## A target longitudinal speed of sound among crystals that contain phosphorus

Which of 10 crystals that contain phosphorus has a longitudinal speed of sound of 6.36 km/s, within 0.08 km/s? The longitudinal speed of sound is calculated with PBEsol in the unnamed plane-wave code for one candidate at a time. The volume per atom of each candidate is known from earlier calculations and is listed below.

```
candidate	structure	volume per atom (Å³)
Al4As3P	Pm	22.21
AlGa2AsP2	P3m1	21.03
GaB2SbP2	P3m1	16.42
MgZr2P3Cl	P4/mmm	20.01
HfRhP	half-Heusler	17.10
Al4SbAs2P	Cm	23.66
AlIn3SbAsP2	Pmm2	26.83
In2AsP	R-3m	21.43
Mg2Ge2AsP3	C2	22.56
Al2In4Sb5P	P3m1	31.12
```

For crystals that contain phosphorus, earlier results indicate that the longitudinal speed of sound is mostly lower where the volume per atom is larger. The search uses this as a guide.

First comes Al4As3P, with a longitudinal speed of sound of 6.15 km/s. The value falls short, so the choice falls on a smaller volume per atom: AlGa2AsP2 (21.03 Å³) yields 6.00 km/s. Contrary to the rule of thumb, AlGa2AsP2 moved the result away from the target. The volume per atom therefore does not decide everything, and the search continues. Since the result is too low, the next candidate has a smaller volume per atom. This is MgZr2P3Cl, at 20.01 Å³, and it gives 6.40 km/s. Since this is within the tolerance of the target value, this crystal is the one that was looked for, found after three runs.